The question is which of 9 crystals of space group C2/m has a band gap of 4.3 eV, within 0.2 eV. The band gap is calculated with LDA in Quantum ESPRESSO 7.5, one candidate at a time. Before these calculations, the structures had been relaxed with a different method, PBE. The mean atomic mass is already known for every candidate, as listed below.

| candidate | mean atomic mass (u) |
|---|---|
| Ca2SnPbO6 | 50.2 |
| Sc2Si2O7 | 23.5 |
| Sr2SnPbO6 | 59.7 |
| HfNbIr2O8 | 65.3 |
| TaVS5 | 56.0 |
| TaAlO4 | 45.3 |
| TaVSe5 | 89.5 |
| HfTi3O8 | 37.5 |
| TaVO5 | 44.6 |

Earlier results for crystals of space group C2/m show that those with a higher mean atomic mass mostly have a smaller band gap. That is a useful guide when choosing the next candidate.

Starting with TaAlO4, the result is 4.0 eV. We are below the target, so I chose TaVO5, which has a lower mean atomic mass (44.6 u). The calculation gives 1.6 eV. So TaVO5 didn't follow the trend. Its result is further off, and the mean atomic mass is evidently not all that counts. We are below the target, so I chose Sc2Si2O7, which has a lower mean atomic mass (23.5 u). The calculation gives 4.2 eV. So this crystal is the one, found after three runs.